**A target mean nearest-neighbour distance among crystals that contain selenium**

The task is to find, among 13 crystals that contain selenium, one with a mean nearest-neighbour distance of 2.554 Å, give or take 0.010 Å. Each candidate is calculated in turn with SG4 in VASP 6.6.1.

We already know the mean atomic mass of all candidates. Here it is:

```
candidate           mean atomic mass (u)
In2SeS (P4/nmm)                    85.17
Ga3CuP2Se2 (P-4m2)                 61.58
Y3BiSe2O4 (Amm2)                   69.76
Cu2HgSnSe4 (I-42m)                 95.28
MgCu2GeSe4 (I-4)                   67.49
TlCu2BSe4 (I-4)                    82.27
AlInSe2 (C2/c)                     74.94
Y2SeO2 (I4/mmm)                    57.76
Hg2SeS (P-4m2)                    128.05
ZrZnCu2Se4 (I-42m)                 74.95
GaHgSbSe (R3m)                    117.76
HgSe (zinc blende)                139.78
CuAgHgSnSe4 (I-4)                 100.83
```

Earlier results for crystals that contain selenium show a pattern. Those with a higher mean atomic mass mostly have a larger mean nearest-neighbour distance. That helps steer the search. The search opens with Y2SeO2. Its mean nearest-neighbour distance is 2.412 Å. The result falls short. We turn to a crystal with a higher mean atomic mass: TlCu2BSe4, at 82.27 u. Its result is 2.234 Å. Against expectation, the result for TlCu2BSe4 drifts away from the target. So the mean atomic mass is only part of the picture. The search carries on. Since the value falls short, the search moves to HgSe, whose mean atomic mass of 139.78 u is higher. It gives 2.661 Å. A linear estimate from the last two results points to a mean atomic mass near 125.37 u. The closest remaining candidate is Hg2SeS, with 128.05 u. Its result is 2.584 Å. Drawing a straight line through the last two results suggests a mean atomic mass of about 123.48 u. Next is GaHgSbSe, which comes nearest with 117.76 u. It returns 2.554 Å. That makes this crystal the answer. It took five runs to find it.